Among 10 crystals that contain aluminium, we look for one whose minimum direct gap equals 2.78 eV, within 0.09 eV, calculating one candidate after another with PBE in VASP 6.6.1. For each candidate, earlier calculations supply the mean nearest-neighbour distance, shown in the table that follows.

```
candidate      structure  mean nearest-neighbour distance (Å)
Cs4NbAlBr12         R-3m                               2.7877
Sc2AlBN4              Cm                               1.7663
Al3GaIn4S12           R3                               2.4436
Al4Sb3As            Amm2                               2.5992
Sc8Al2GaInN12        P-1                               2.1870
AlGaInAs3           Imm2                               2.5235
AlBiO3            I4/mcm                               2.0319
Al2O3               R-3m                               1.6862
AlGa4AsN6           P3m1                               1.9626
AlGa3As2P2            Pm                               2.4052
```

Earlier results for crystals that contain aluminium show that those with a larger mean nearest-neighbour distance mostly have a smaller minimum direct gap. This guides the choice of the next candidate. The first candidate is Sc8Al2GaInN12, with a minimum direct gap of 0.78 eV. The result lies below the target. We move to a smaller mean nearest-neighbour distance and take Sc2AlBN4 (1.7663 Å), which yields 2.45 eV. Too low, so we turn to Al2O3, whose mean nearest-neighbour distance of 1.6862 Å is smaller. It gives 2.74 eV. This crystal matches the target of 2.78 eV, so no further candidate is needed.